**Searching crystals that contain hafnium for a chosen maximum zone-centre phonon frequency without LO shift**

There are 14 crystals that contain hafnium to choose from. We want one whose maximum zone-centre phonon frequency without LO shift is 317.07 cm⁻¹, to within 30.00 cm⁻¹. The maximum zone-centre phonon frequency without LO shift is calculated for each candidate in turn, with SIESTA at the vdW-DF-C09 level.

We already have volumes per atom for all candidates from earlier calculations. They are listed below.

```
candidate     structure  volume per atom (Å³)
Zr3HfN4            Cmmm                 11.81
HfSe2         CdI2 type                 24.37
HfNF       half-Heusler                 11.27
ZrHfB2           P4/mmm                 14.15
HfTiN2             Pmmn                 10.49
HfVN2              Pmmn                  9.98
HfCdMoO6           P312                 12.56
YZrHf2            P-6m2                 23.52
ZrHfPb2O6          P4mm                 14.30
HfPtSi     half-Heusler                 18.54
Hf2Ni      antifluorite                 19.18
HfTiPb2O6        P4/mmm                 13.08
Hf2Cu            I4/mmm                 18.03
ZrHfW2Mo2          Imm2                 17.97
```

In earlier results for crystals that contain hafnium, candidates whose volume per atom is larger mostly have a maximum zone-centre phonon frequency without LO shift that is lower. We rely on this when choosing. The search begins with ZrHfB2, which gives 555.36 cm⁻¹. Since the value is too high, we look for a larger volume per atom. HfPtSi has 18.54 Å³. It gives 273.44 cm⁻¹. A straight line through the last two points hits the target near a volume per atom of 17.86 Å³. The best remaining match is ZrHfW2Mo2, at 17.97 Å³. Its result is 325.02 cm⁻¹. This is the crystal the search was after. It took three runs to find it.